**Matching a required band gap among crystals of space group Cm that contain selenium**

Among 10 crystals of space group Cm that contain selenium, one with a band gap of 0.60 eV to within 0.05 eV is sought. Each candidate in turn is calculated with PBEsol+D3(BJ) in SIESTA. Earlier calculations give the mean nearest-neighbour distance of each candidate, as listed below.

```
candidate	mean nearest-neighbour distance (Å)
Ga2SeS	2.38
Zn6Cd2SeS7	2.34
Mg2ZnCdSe4	2.51
Cd2HgSeS2	2.51
In2SeS	2.56
Cd4SeS3	2.52
Al2SeS	2.35
Cd4Te3Se	2.71
Cd2Hg6SeS7	2.53
Mg6Cd2SeS7	2.46
```

Previous results for crystals of space group Cm that contain selenium show mean nearest-neighbour distance and band gap mostly moving in opposite directions, those with a larger mean nearest-neighbour distance having a smaller band gap. This guides the selection.

First, Mg2ZnCdSe4 is calculated. Its band gap comes out as 1.76 eV. Since the value is too high, Cd4Te3Se is chosen next for its larger mean nearest-neighbour distance of 2.71 Å. It yields 0.59 eV. It is thus the crystal that was looked for.